Looking for the biaxial strain in the (0001) plane that gives KZnP (P6_3/mmc) a maximum zone-centre phonon frequency without LO shift of 315.2 cm⁻¹ (within 3.0 cm⁻¹). Using r2SCAN in GPAW. We can compute at -1, 0, +1 and +2 % and at no other settings.

First calculation at +2 % gives 296.4 cm⁻¹. Too low at the first run, which sat at the edge of the settings. So we can only go one way. The next run uses +1 %. Result: 313.3 cm⁻¹. The result is within the tolerance. The search is finished after two runs.